For AlN (wurtzite), we look for the thickness of a film with (10-10) faces at which the electron affinity comes to 2.72 eV within 0.01 eV. All runs use r2SCAN and are done in the unnamed code. Runs can be done at 8.1, 10.8, 13.6 and 16.3 Å, but not at any setting in between or beyond.

The search begins at 16.3 Å, with a result of 2.53 eV. The value from the first run, taken at one end of the settings, is too low. Settings on one side are all that is left to try. Next comes 10.8 Å, giving 2.62 eV. The last step went the right way but not far enough, so the next run is at 8.1 Å, further on. It gives 2.72 eV. That meets the target of 2.72 eV. The search is complete after three runs.